### Screening crystals that contain molybdenum for a set formation energy

We search 13 crystals that contain molybdenum for a formation energy of -0.595 eV/atom, allowing 0.040 eV/atom either way. One candidate at a time, the formation energy is calculated with RPA@r2SCAN in VASP 6.6.1. The atomic positions and cell shapes were relaxed in advance, using r2SCAN. Here is the mean atomic mass of each candidate, known before the search begins.

```
candidate  structure  mean atomic mass (u)
Cr5Mo3        P4/mmm                 68.48
TiMoN2          R-3m                 42.96
Ru2WMo        P4/mmm                120.48
V3MoC2         P-3m1                 45.47
NbMoB4        P6/mmm                 38.68
MoP        NiAs type                 63.46
VMo3           Fm-3m                 84.70
Pt2Mo         I4/mmm                162.04
TaWMo2N4        Amm2                 76.59
AlMoO4          Cmmm                 31.15
NbPt2Mo5       P-4m2                120.35
VMoGe4          Cmmm                 72.90
MoP        rock salt                 63.46
```

Earlier results show that, for crystals that contain molybdenum, the formation energy is mostly higher where the mean atomic mass is higher. This is the rule we use to pick candidates.

Our first calculation is for Pt2Mo, with a result of -0.259 eV/atom.

The result is above the target. We therefore move to a lower mean atomic mass and try Ru2WMo (120.48 u), which gives 0.088 eV/atom.

Ru2WMo did not behave as the rule of thumb suggested: its result moved away from the target. So the mean atomic mass is not the whole story, and we keep searching. We are too high, which points to a crystal with a lower mean atomic mass. With 84.70 u, VMo3 fits, and it gives -0.096 eV/atom.

Too high. The next candidate should have a lower mean atomic mass, so we pick MoP (NiAs type), with 63.46 u, and get -0.623 eV/atom.

So this crystal is the one we were searching for, and we can stop here.